## Finding the share of Mg replaced by Al that gives MgSi2 (R-3m) a set lattice parameter c

We sought the share of Mg replaced by Al at which the lattice parameter c of MgSi2 (R-3m) reached 14.47 Å to within 0.03 Å, using PET-OMat-S calculations in UPET 0.3.1. The search was limited to the settings for which runs were possible, namely 0, 25, 50, 75 and 100 %.

The first run, at 50 %, gave 14.17 Å. Too low, with no direction known from one run: the next run was at 100 % and gave 13.74 Å. Following a straight line through the previous two runs to about 15 %, we ran at the nearest setting, 25 %, and obtained 14.42 Å. The previous step fell short, so 0 %, further along, came next. It gave 14.49 Å. It was within the tolerance, so the search stopped there. By interpolation, the setting for exactly 14.47 Å was about 7.1 %.